LDA calculations in Quantum ESPRESSO 7.5 are used to identify, among 8 crystals of space group P3m1, a crystal whose effective hole mass equals 0.23 mₑ within 0.02 mₑ. One candidate is calculated at a time. Values of the minimum direct gap from earlier calculations are given below for all candidates.

<table>
<tr><th>candidate</th><th>minimum direct gap (eV)</th></tr>
<tr><td>CaZnSeS</td><td>1.8</td></tr>
<tr><td>Mg6Te2SeS3</td><td>1.3</td></tr>
<tr><td>Al3In3As5P</td><td>0.5</td></tr>
<tr><td>La2AsN</td><td>1.1</td></tr>
<tr><td>Al4AsP3</td><td>1.9</td></tr>
<tr><td>MgZnSe2</td><td>1.6</td></tr>
<tr><td>AlInAsP</td><td>0.8</td></tr>
<tr><td>Al2CS</td><td>2.4</td></tr>
</table>

Earlier results for crystals of space group P3m1 show that a larger minimum direct gap mostly goes with a larger effective hole mass, and this trend is used to guide the choice of candidates.

Al3In3As5P is calculated first and gives 0.12 mₑ.

As the result is too low, AlInAsP is calculated next, its minimum direct gap of 0.8 eV being larger. It yields 0.17 mₑ.

The target is estimated at a minimum direct gap of about 1.2 eV by a straight line through the last two points, and La2AsN, with 1.1 eV, is the closest remaining choice. It gives 0.79 mₑ.

The search was concluded without a match. Based on the results obtained and the selection rule applied, the sought crystal is expected to have a minimum direct gap between 0.8 eV and 1.1 eV, but no untried candidate falls within this interval. The closest result, 0.17 mₑ, was obtained for AlInAsP.